To find the pressure that brings the lattice parameter c of ReMoS4 (P-3m1) to 24.17 Å (within 0.02 Å), I ran a series of rev-vdW-DF2 calculations with VASP. Only the following settings are available for the runs: 0, 0.5, 1 and 1.5 GPa.

I started at 0 GPa, which gives 24.32 Å. At this point the result is too high. The physics helps here: pressure usually shortens the lattice parameters. So 0.5 GPa is the sensible next step, and it returns 24.16 Å. The result is within the tolerance around the target, which ends the search after two runs. An interpolation between the runs puts exactly 24.17 Å near 0.469 GPa.